We search 15 crystals of two elements for a maximum zone-centre phonon frequency without LO shift of 324.5 cm⁻¹, allowing a tolerance of 10.0 cm⁻¹. Each candidate is treated individually with the unnamed plane-wave code at the rVV10 level.

Earlier calculations provide the mean nearest-neighbour distance for every candidate, as summarised in the following table.

| candidate | mean nearest-neighbour distance (Å) |
|---|---|
| SnS2 (P6_3/mmc) | 2.677 |
| In2Te3 (R-3m) | 3.011 |
| GaS (P6_3/mmc) | 2.372 |
| GeS (Pnma) | 2.487 |
| FeTe (P4/nmm) | 2.597 |
| ReTe2 (P6_3/mmc) | 2.736 |
| ZnAu (CsCl type) | 2.782 |
| AlS (P6_3/mmc) | 2.335 |
| Al2Se5 (C2/m) | 2.452 |
| InS (P6_3/mmc) | 2.567 |
| YBr (P-3m1) | 2.936 |
| SnSe2 (CdI2 type) | 2.785 |
| MgCl2 (CdI2 type) | 2.522 |
| Bi3As (Cm) | 2.933 |
| TiS5 (Cmcm) | 2.285 |

As earlier results for crystals of two elements show, candidates whose mean nearest-neighbour distance is larger usually have a maximum zone-centre phonon frequency without LO shift that is lower. The search is steered by this trend. We begin with ReTe2, for which the maximum zone-centre phonon frequency without LO shift comes out as 207.0 cm⁻¹. This result is too low, so a crystal with a smaller mean nearest-neighbour distance is chosen next: MgCl2, with a mean nearest-neighbour distance of 2.522 Å. It gives 332.7 cm⁻¹. Its result meets the target of 324.5 cm⁻¹, so this is the crystal that was looked for.